This experiment searches 12 crystals that contain barium for a volume per atom of 22.2 Å³, allowing 1.0 Å³ either way. Each candidate is calculated separately with PBEsol, using GPAW. For every candidate, the mean atomic mass is known in advance:

| candidate | structure | mean atomic mass (u) |
|---|---|---|
| Cs2Ba2BrCl5 | Cmmm | 79.76 |
| BaHfAl2O6 | P4/mmm | 46.58 |
| BaZn | CsCl type | 101.36 |
| BaCuP | P6_3/mmc | 77.28 |
| BaGeSO2 | P4/mmm | 54.80 |
| Ba3BiN | Pm-3m | 127.00 |
| CsRb3Ba4I12 | Pm | 123.07 |
| Ba2TiNbS6 | P-3m1 | 60.78 |
| BaCa2Bi2 | P-3m1 | 127.09 |
| BaMo6S8 | R-3 | 64.63 |
| Ba2TiO4 | I4/mmm | 55.22 |
| Ba2LaSbO6 | R-3 | 63.13 |

In earlier results for crystals that contain barium, those with a higher mean atomic mass mostly also had a larger volume per atom. This trend is used to decide which candidate to try next. BaCa2Bi2 is calculated first, and its volume per atom is 39.5 Å³. Because the last result exceeds the target, Cs2Ba2BrCl5 is taken next for its lower mean atomic mass of 79.76 u. Its result is 42.9 Å³. Cs2Ba2BrCl5 takes the value further from the target, not closer, which shows that the mean atomic mass is only part of the picture. The search carries on. Since the value is too high, the next crystal should have a lower mean atomic mass. The choice is BaHfAl2O6, at 46.58 u, and it yields 10.4 Å³. Assuming a linear relation through the last two results, the target corresponds to a mean atomic mass of about 58.63 u. The remaining candidate closest to this is Ba2TiNbS6, with a mean atomic mass of 60.78 u, and it yields 22.3 Å³. This value satisfies the tolerance, and the search among the crystals stops with this one.